### Adjusting the biaxial strain in the (0001) plane to reach a target density in AlGa2In3P6 (P3m1)

At which biaxial strain in the (0001) plane does the density of AlGa2In3P6 (P3m1) reach 4.31 g/cm³, within 0.01 g/cm³? To answer this I ran calculations with PBEsol in VASP 6.6.1. Runs are possible only at the following settings: -2.4, -1.2, 0, +1.2 and +2.4 %.

The first run, at 0 %, gave 4.24 g/cm³.

With the result too low, I relied on the fact that stretching a crystal usually lowers its density. That points towards -2.4 %, which gave 4.39 g/cm³.

Drawing a straight line through the last two results, one arrives at about -1.1 %. The closest setting available is -1.2 %, and it gave 4.31 g/cm³.

As this is within the tolerance, no further runs were needed. The search took three runs in total.